**Finding a crystal with a set mean nearest-neighbour distance among crystals that contain germanium**

Which of 15 crystals that contain germanium has a mean nearest-neighbour distance of 2.377 Å, within 0.040 Å? The mean nearest-neighbour distance is calculated with MACE-MPA-0 in MACE 0.3.16, one candidate at a time.

The table gives the known mean atomic mass of every candidate.

| candidate | structure | mean atomic mass (u) |
|---|---|---|
| Hf2TiCo3SiGe2 | Pm | 84 |
| Si3GeO8 | R3m | 24 |
| MgGeSn2N4 | C2 | 49 |
| Zr4GeO10 | I4/mmm | 40 |
| GeSnPb2 | P-4m2 | 151 |
| Ru2Ge3 | P-4c2 | 84 |
| SiGeO4 | P-6m2 | 27 |
| In2Ge2O7 | C2/m | 44 |
| Mg2GeSnO6 | Cc | 34 |
| NbGe2 | Fddd | 79 |
| Si4Ge4Sn3Pb | Cm | 81 |
| CoNiSiGe | Pmn2_1 | 55 |
| ZrSi4Ge5 | R3m | 57 |
| CoNi2RuGe4 | Pm | 71 |
| Ge2SiN4 | I-42d | 33 |

In earlier results for crystals that contain germanium, mean atomic masses and mean nearest-neighbour distances mostly rise together: a higher mean atomic mass, a larger mean nearest-neighbour distance. The selection follows this trend.

Starting with Si4Ge4Sn3Pb, the mean nearest-neighbour distance comes out at 2.484 Å. Since that is too high, CoNi2RuGe4, with a lower mean atomic mass of 71 u, is next. Result: 2.390 Å. This is the crystal that was looked for. Total: two runs.